## Search over pressure for a target mean nearest-neighbour distance of TiB2 (P6/mmm)

To find out which pressure brought the mean nearest-neighbour distance of TiB2 (P6/mmm) to 1.949 Å (within 0.001 Å), I did a series of calculations in the unnamed code with r2SCAN. The set of settings open to calculation was 0, 1.5, 3 and 4.5 GPa, and nothing else.

The first run, at 0 GPa, gave 1.956 Å. With the result too high, I used the fact that pressure usually brings the atoms closer together to pick the side of the next step. 1.5 GPa gave 1.953 Å. A straight line through the last two runs reached the target at about 3.5 GPa. The nearest available setting was 3 GPa, which gave 1.949 Å. The result was within the tolerance, which ended the search after three runs.

Below is the full list of runs, in the same order as they were made.

```
pressure (GPa)  mean nearest-neighbour distance (Å)
0                                             1.956
1.5                                           1.953
3                                             1.949
```